Looking through crystals of space group P3m1 for a wanted density

The task is to pick out, from 15 crystals of space group P3m1, a crystal whose density is 10.99 g/cm³ within 0.30 g/cm³. Candidates are run one after another with MACE-MPA-0 in MACE.

The mean atomic mass of each candidate is already known:

```
candidate    mean atomic mass (u)
MgHgSe2                     95.71
TaWMoP3                     92.28
ScInB4N6                    23.92
BaSr2Ti3O9                  40.01
Ga2BP3                      40.53
Al6AsP2N3                   28.40
Al2In2Sb2PN                 71.51
HfTa3C2N2                   96.67
HfW2Mo3C6                   75.51
RuMo                        98.51
Mg4TeSe2S                   51.85
MgMn5Se3S3                  52.67
CoNiIrSi6                   53.15
AlGa2InSb4                  96.04
GaIn5As5P                   87.45
```

Earlier results for crystals of space group P3m1 show that those with a higher mean atomic mass mostly have a higher density. Used this to choose the next candidate.

Started with Al6AsP2N3. Its density comes out at 3.05 g/cm³. Result below target. Next candidate GaIn5As5P, whose mean atomic mass of 87.45 u is higher. It gives 5.13 g/cm³. Going to a higher mean atomic mass because the value is too low: RuMo, mean atomic mass 98.51 u, result 11.01 g/cm³. Match found: this is the crystal that was looked for. Search closed.